This search aims to find the pressure at which ScB2 (P6/mmm) attains a lattice parameter a of 3.048 Å, to within 0.004 Å, using LDA calculations in GPAW. Only the settings 0, 5, 10, 15 and 20 GPa were available for the calculations, and any answer must be drawn from them.

A first calculation at 0 GPa gives 3.099 Å.
The value so far was too high. Because pressure usually shortens the lattice parameters, the next run used 5 GPa, which gave 3.078 Å.
Following a linear estimate of about 12.1 GPa from the last two runs, we take the closest available setting, 10 GPa, which gives 3.058 Å.
Continuing in the same direction, a run at 15 GPa gives 3.040 Å, since the last step had not gone far enough.
The target of 3.048 Å falls between the results for 10 GPa and 15 GPa, and since no setting lies between these two, the search stops here without success. Of the pair, 15 GPa comes closest, at 3.040 Å. A linear estimate between the two gives about 12.8 GPa.

The following table summarizes each of the runs described above, listed in the order they were made.

```
pressure (GPa),a (Å)
0,3.099
5,3.078
10,3.058
15,3.040
```